This search determines the biaxial strain in its plane that brings the electron affinity of Ge2Bi2Se5 (single layer) to 4.838 eV, within 0.010 eV. Calculations use r2SCAN and are performed in VASP. Runs are available only at the following settings: -0.5, 0, +0.5 and +1 %.

The initial calculation at 0 % yields 4.755 eV.

The value is too low, and the direction of change is not yet known. A second run at +0.5 % gives 4.835 eV. The result agrees with the target of 4.838 eV within the tolerance. The search is complete after two runs.